Band gap search among crystals that contain scandium

Goal: a band gap of 1.5 eV, within 0.1 eV, among 14 crystals that contain scandium. Method PBE, program VASP 6.6.1, one crystal per run. From earlier calculations, mean nearest-neighbour distance is already available for each candidate:

| candidate | structure | mean nearest-neighbour distance (Å) |
|---|---|---|
| ScIn2N3 | Cc | 2.1352 |
| GdScO3 | Pmm2 | 2.1630 |
| Sc2AlGa3N6 | Cm | 2.0079 |
| CaSc2ZrO6 | R32 | 2.0440 |
| LiScS2 | R3m | 2.3972 |
| Sc2AlInN4 | I-4m2 | 2.1452 |
| MgScTlAg | F-43m | 3.0156 |
| ScBiSb2Te4Se2 | Pm | 2.8629 |
| LaScTa2O8 | C2 | 1.9848 |
| YSc4Al2InN8 | Cm | 2.0243 |
| ScTaO4 | P2/c | 1.9694 |
| ScAgTeS | P1 | 2.5720 |
| ScAuC | P6_3mc | 2.3398 |
| Sc2Al2InN5 | R-3m | 2.1664 |

Earlier results for crystals that contain scandium show that a larger mean nearest-neighbour distance mostly goes with a smaller band gap. This guides the choice of candidates here.

Began with Sc2Al2InN5, which gives 0.9 eV. Below target, so smaller mean nearest-neighbour distance next: Sc2AlGa3N6, mean nearest-neighbour distance 2.0079 Å, gives 1.9 eV. Linear estimate puts the mean nearest-neighbour distance at about 2.0713 Å, so CaSc2ZrO6 (2.0440 Å) is next. It gives 3.1 eV. Against the heuristic: CaSc2ZrO6 is further from the target. Mean nearest-neighbour distance is not all that counts. Continuing. To bring the result down, we take a crystal with a larger mean nearest-neighbour distance, namely GdScO3 at 2.1630 Å. Its result is 1.5 eV. That meets the target of 1.5 eV, so this crystal is the one looked for. Stopped after four runs.